We seek the biaxial strain in the (100) plane at which the density of Si3Ge2SnC2 (Pmm2) comes to 4.903 g/cm³, within 0.010 g/cm³. Each run is a calculation with PBEsol in VASP. The available runs are limited to -2.4, -1.2, 0, +1.2 and +2.4 %.

The search starts at +1.2 %, where the value is 4.689 g/cm³. The current value is too low. Since stretching a crystal usually lowers its density, the setting should move accordingly. The next run uses −1.2 %. Its value is 4.838 g/cm³.

A straight line through the last two runs reaches the target at about −2.2 %. The nearest available setting is −2.4 %, and it gives 4.899 g/cm³. With this result the target is met within the tolerance. In total the search took three runs.